Among 11 films with (110) faces that contain oxygen, one with a band gap of 3.712 eV within 0.100 eV is sought. Candidates are calculated one after another using r2SCAN in the unnamed plane-wave code. From earlier calculations, the candidates have the following values of mean nearest-neighbour distance.

| candidate | crystal structure | film | mean nearest-neighbour distance (Å) |
|---|---|---|---|
| SiGeO4(110) | C222_1 | 10.0 Å | 1.6495 |
| MgSiO3(110) | Cmcm | 10.3 Å | 1.7995 |
| LaBiTe2O(110) | P4/nmm | 6.4 Å | 2.6840 |
| LuVO4(110) | I4_1/amd | 5.0 Å | 1.7870 |
| ZrTiO4(110) | C2/m | 3.7 Å | 1.8565 |
| SiO2(110) | rutile | 11.9 Å | 1.7228 |
| ScTaO4(110) | P2/c | 11.0 Å | 1.9080 |
| Si2N2O(110) | Cmc2_1 | 14.1 Å | 1.6516 |
| Ba2FeBiO6(110) | Fm-3m | 8.7 Å | 2.0916 |
| Ca2Ge3O8(110) | C2/m | 15.4 Å | 1.8924 |
| Ba2YNbO6(110) | Fm-3m | 8.9 Å | 2.1528 |

Earlier calculations on films with (110) faces that contain oxygen indicate that mean nearest-neighbour distance and band gap mostly move in opposite directions: a larger mean nearest-neighbour distance usually accompanies a smaller band gap. The candidates are chosen accordingly.

The search begins with Ba2YNbO6(110), whose band gap comes out as 2.736 eV. As the result falls short of the target, the next candidate has a smaller mean nearest-neighbour distance. This is ScTaO4(110), at 1.9080 Å, which gives 3.806 eV. With its result inside the tolerance, this crystal is the one sought, and no further candidates are examined.